We sought the strain along [110] under uniaxial stress at which the volume per atom of In5As4P (I-4m2) reaches 27.85 Å³ within 0.01 Å³, using GFN1-xTB calculations in tblite 0.8.0. Calculations are available only at the following settings: -1.5, 0, +1.5 and +3 %.

The first run, at 0 %, gives 27.77 Å³.

It is known that stretching a crystal usually gives it more volume. As the value so far was too low, the search moved to +1.5 %, where the result was 27.84 Å³. This lies within the tolerance of the target value, and the search therefore stops here.